Searching crystals of four elements for a target minimum direct gap

Below, 10 crystals of four elements are examined one at a time until one has a minimum direct gap within 0.100 eV of 1.863 eV. Each minimum direct gap is calculated with r2SCAN+D3(BJ)-ATM in the unnamed code.

The volume per atom of each candidate is known from earlier calculations and is listed below.

| candidate | structure | volume per atom (Å³) |
|---|---|---|
| LiBiTeO6 | Imma | 15.310 |
| CaGaAsO | P6_3mc | 18.623 |
| Sr2TiSnO6 | Pmm2 | 12.633 |
| CaZnC2O6 | R-3 | 10.623 |
| AlGaAg2O4 | R-3m | 11.405 |
| KNaNb2O6 | R3m | 12.639 |
| SnH9C3I | P2_1/m | 13.681 |
| ZnAg2SnS4 | I-4 | 22.683 |
| CaInAsO | P6_3mc | 21.017 |
| HC4NCl | P-1 | 12.676 |

In earlier results for crystals of four elements, the minimum direct gap was mostly smaller when the volume per atom was larger. The next candidate is chosen with this in mind. The search begins with LiBiTeO6, and the result is 0.899 eV. Too low. Moving to a smaller volume per atom, the search takes HC4NCl, at 12.676 Å³, which returns 1.740 eV. The last two results, joined by a straight line, suggest a volume per atom of about 12.291 Å³. Among those left, Sr2TiSnO6 (12.633 Å³) is closest. The result is 3.229 eV. Since the result exceeds the target, the next choice is KNaNb2O6, whose volume per atom of 12.639 Å³ is larger. It yields 2.733 eV. The search ends here without a match. Judging by the results so far and the rule that guided the search, the crystal we are looking for should have a volume per atom between 12.639 Å³ and 12.676 Å³, but none of the candidates not yet computed falls in that range. The closest result came from HC4NCl, at 1.740 eV.